## Finding a target formation energy among crystals that contain lead

Which of 13 crystals that contain lead has a formation energy of -2.92 eV/atom, within 0.08 eV/atom? The formation energy is calculated for one candidate at a time with MACE-MPA-0+D3(BJ) in MACE 0.3.16.

For all candidates, the mean atomic mass is known beforehand:

```
candidate,structure,mean atomic mass (u)
CsRbPb2Br6,P4/mmm,111
Cs2PbSe3,C2/m,118
ScPb2SbO6,Imm2,68
TiPbTeO2,P4/mmm,83
ZrHf2Pb3O9,Amm2,81
Cd2PbI6,R3m,133
Cs2BaPbBr6,P4/mmm,109
ZrHfPb2O6,Pmm2,78
SrTi2PbO6,P4/mmm,49
TiSnPb2O6,P4mm,68
HfPbO3,Cmcm,87
MgPbO2,P4mm,66
SnPbI6,R3,136
```

Among crystals that contain lead, a higher mean atomic mass mostly goes with a higher formation energy, according to earlier results. The search uses this.

First calculated: CsRbPb2Br6, at -1.52 eV/atom. The result exceeds the target. Next is a crystal with a lower mean atomic mass, MgPbO2 (66 u), which gives -1.81 eV/atom. Too high. The next choice is SrTi2PbO6, whose mean atomic mass is lower at 49 u. It yields -2.95 eV/atom. This crystal meets the criterion, so no further candidates are checked.